The share of Si replaced by Ga needed for a set distance to the site's neighbours of MoSi (P2_13)

Search over share of Si replaced by Ga for MoSi (P2_13), target distance to the site's neighbours 2.814 Å within 0.001 Å, using r2SCAN in VASP 6.6.1. The settings are limited to 0, 6.25, 12.5 and 25 %.

The first setting, 0 %, gives 2.790 Å. Too low at the first run, which used the outermost setting. The next run therefore uses 6.25 % and gives 2.811 Å. The last step helped but fell short, so 25 % is next, giving 2.821 Å. A straight line through the last two results points to about 11.9 %. 12.5 % is the nearest setting and gives 2.814 Å. That meets the target of 2.814 Å within tolerance after four runs. Search complete.